Matching a desired formation energy across crystals that contain bromine

Calculations with CP2K at the PBE+D3(BJ) level are applied to 12 crystals that contain bromine, one at a time, to find a crystal whose formation energy is -2.055 eV/atom within 0.050 eV/atom.

For each of the candidates, the mean nearest-neighbour distance has already been calculated in earlier work, and these values are collected in the table below.

```
candidate,structure,mean nearest-neighbour distance (Å)
Cs2Pb2BrCl5,I4/mmm,3.081
Cs5RbBr6,P-3m1,3.607
RbPbIBr2,P4/mmm,3.232
CuBr,P4/nmm,2.529
Mg4GeBr4,P-43m,2.733
LiBiBr4,C2/m,2.780
BiSbBr6,C2,2.855
Hg2AsBr,P3m1,2.765
LiAlBr2Cl2,Cm,2.412
GaCuBr4,P2/m,2.581
CuBr,zinc blende,2.457
Sr2BrN,R-3m,2.778
```

Earlier results for crystals that contain bromine point to a common trend: where the mean nearest-neighbour distance is larger, the formation energy is mostly lower. This relation guided the choice of candidates.

The first calculation, for Sr2BrN, returns -1.486 eV/atom. As the result exceeds the target, the search turns to a crystal with a larger mean nearest-neighbour distance, namely Cs2Pb2BrCl5 (3.081 Å), and obtains -1.654 eV/atom. Because the last value is too high, RbPbIBr2 is chosen next for its larger mean nearest-neighbour distance of 3.232 Å, yielding -1.357 eV/atom. Contrary to the guiding rule, the result for RbPbIBr2 lies further from the target, so factors other than the mean nearest-neighbour distance also play a part. Because the last value is too high, Cs5RbBr6 is chosen next for its larger mean nearest-neighbour distance of 3.607 Å, yielding -2.083 eV/atom. As this result meets the target within the tolerance, this crystal is the one being looked for, and the search was complete after four runs.